The search covers 10 crystals of two elements, with a target volume per atom of 16.0 Å³ and a tolerance of 1.0 Å³. Calculations are made with MACE-MPA-0 in MACE, one candidate at a time.

Each candidate is listed below together with its known mean atomic mass.

```
candidate	mean atomic mass (u)
Si6Ge (R3m)	34.4
CsCl (rock salt)	84.2
Al3Pt2 (P-3m1)	94.2
NbO4 (P4/mcc)	31.4
CuRu3 (Pmm2)	91.7
InBi (wurtzite)	161.9
InCu5 (P-62m)	72.1
LiH (P6_3/mmc)	4.0
V3Ge (Pm-3n)	56.4
NiSb (NiAs type)	90.2
```

Earlier results for crystals of two elements show that those with a higher mean atomic mass mostly have a larger volume per atom. This is used to guide the choice of candidates.

For LiH, the first candidate, the volume per atom comes out as 9.6 Å³.

Since the value is too low, NbO4 is calculated next for its higher mean atomic mass of 31.4 u. The result is 11.1 Å³.

This is too low, so a crystal with a higher mean atomic mass is taken next: V3Ge, with 56.4 u. It gives 13.1 Å³.

A straight line through the last two results puts the target at a mean atomic mass of about 92.7 u. CuRu3 comes nearest among those left (91.7 u) and gives 13.4 Å³.

Too low. A higher mean atomic mass is chosen next, that of Al3Pt2 (94.2 u), which yields 16.2 Å³.

The target of 16.0 Å³ is met by Al3Pt2 at 16.2 Å³ after five runs.